Calculations with rVV10 in the unnamed code are used to find the share of Te replaced by S at which the density of TiTe2 (R3m) equals 3.708 g/cm³ within 0.100 g/cm³. Only the settings 0, 33.3, 50, 83.3 and 100 % are available for calculation, and no values in between can be run.

Starting at 100 %, the result is 3.163 g/cm³. The opening run, at the extreme setting, gave a value below the target. That leaves settings on a single side, and 83.3 % came next, with a result of 3.755 g/cm³. That result is within the tolerance, and the search stops after two runs. Exactly 3.708 g/cm³ would fall near 84.6 %, interpolated from the runs.